# Search over pressure for a given mean nearest-neighbour distance of MgTe (wurtzite)

Using Quantum ESPRESSO with PBEsol, a series of runs is made to locate the pressure at which the mean nearest-neighbour distance of MgTe (wurtzite) matches 2.7308 Å to within 0.0040 Å. Calculations can be run only at the following settings: 0, 1, 2, 3 and 4 GPa.

The search begins at 0 GPa, where the value is 2.7856 Å. The value so far is too high. Since pressure usually brings the atoms closer together, the next setting lies on the side this indicates, and 2 GPa gives 2.7399 Å. The step helped but fell short, and so 3 GPa, beyond it, is tried next. It gives 2.7204 Å. The target of 2.7308 Å falls between the results for 2 GPa and 3 GPa, two neighbouring settings, and outside the tolerance of both. The search therefore closes with no setting found. The nearest result is 2.7399 Å, from 2 GPa, and a straight-line estimate places the target at about 2.5 GPa.